Finding the share of In replaced by Al that gives Sc3In2N5 (I4/mmm) a set lattice parameter c

Find, with PBE in VASP 6.6.1, the share of In replaced by Al that gives Sc3In2N5 (I4/mmm) a lattice parameter c of 22.8028 Å within 0.0700 Å. Only the settings 0, 25, 50, 75 and 100 % are available for runs.

Start at 50 %, which gives 22.4088 Å. Too low, but which way to go is not yet known. At 100 %: 21.7666 Å. A straight line through the last two runs reaches the target near 19 %. The nearest available setting, 25 %, gives 22.8128 Å. The target of 22.8028 Å is met within the tolerance, and the search stops here.

In order, the runs were as follows.

| share replaced (%) | c (Å) |
|---|---|
| 50 | 22.4088 |
| 100 | 21.7666 |
| 25 | 22.8128 |